Using PET-OMAD-S in UPET, we calculate the Young's modulus of 9 crystals that contain carbon one at a time until one reaches 345.6 GPa, within 9.0 GPa. The formation energy of every candidate is already known from earlier calculations and is collected below.

```
candidate   structure  formation energy (eV/atom)
Ti2WMoCN         Imm2                       -0.72
Ta4BC          P4/nbm                       -0.38
GeSn3C2         I-4m2                        0.67
Si4Ge3SnC2       Imm2                        0.26
Zr2Hf5C7       I4/mmm                       -0.99
Zr5CN4           R-3m                       -1.79
Nb8C5N           Cmmm                       -0.73
NbVC2             R3m                        0.12
TaC         rock salt                       -0.69
```

Earlier results give a useful pointer here: among crystals that contain carbon, those with a higher formation energy tend, in most cases, to have a lower Young's modulus. The first candidate is GeSn3C2, and its Young's modulus comes out as 118.5 GPa. This is too low, so a crystal with a lower formation energy is chosen next: Nb8C5N, with a formation energy of -0.73 eV/atom. It gives 341.2 GPa. This crystal is therefore the one being looked for, and the search stops.